I tried to determine the pressure at which CsCl (rock salt) reaches a mean nearest-neighbour distance of 3.275 Å, allowing a deviation of 0.010 Å. All runs were done with PBE+D3(BJ) in Quantum ESPRESSO 7.5. Runs were possible only at 0, 1, 2, 3 and 4 GPa, so I had to choose from these values.

For a starting point I chose 0 GPa. This gave 3.482 Å. The value so far was too high. Since pressure usually brings the atoms closer together, I moved to 1 GPa, which gave 3.412 Å.

Using the last two runs for a linear estimate, I expected the target at roughly 3.0 GPa. At 3 GPa, the closest setting I had, the result was 3.316 Å. From a linear estimate based on the last two runs, the target should be at about 3.9 GPa. I ran the closest available setting, 4 GPa, and got 3.280 Å. Since this lies within the tolerance, I took it as the final result and stopped.